This search goes through 12 crystals of two elements one at a time, calculating the maximum lasting d-shell moment with PBEsol+DMFT in w2dynamics 1.1.5 on the bands of Quantum ESPRESSO 7.5, until one reaches 4.819 μB within 0.100 μB. Relaxation of the structures had been done with r2SCAN ahead of these runs. DMFT describes the paramagnet at 600 K. From earlier calculations, the candidates have the following maximum instantaneous d-shell moments:

```
candidate,structure,max. instantaneous moment of a d shell (μB)
Mn5Ge2,C2/c,3.529
CoGe2,I4/mmm,1.402
TiAl5,R-3c,1.698
VRe,CsCl type,1.755
Ba3Ni,Cmmm,0.780
RhPb,NiAs type,1.143
NbSi2,Cmcm,1.705
Ti2In,P6_3/mmc,1.698
Mo2O3,R-3c,1.626
TiZn,CsCl type,1.745
MnO,rock salt,4.865
WMo3,Fm-3m,1.746
```

Going by earlier results for crystals of two elements, candidates with a larger maximum instantaneous d-shell moment should mostly have a larger maximum lasting d-shell moment, so the choice is made on that basis.

The first candidate is RhPb, with a maximum lasting d-shell moment of 0.044 μB.

The value is too low, so the next candidate, Mn5Ge2, has a larger maximum instantaneous d-shell moment (3.529 μB). It yields 3.330 μB.

A straight line through the last two results puts the target at a maximum instantaneous d-shell moment of about 4.610 μB. Of those left, MnO comes nearest (4.865 μB), and it gives 4.851 μB.

This crystal matches the target of 4.819 μB, and the search stops.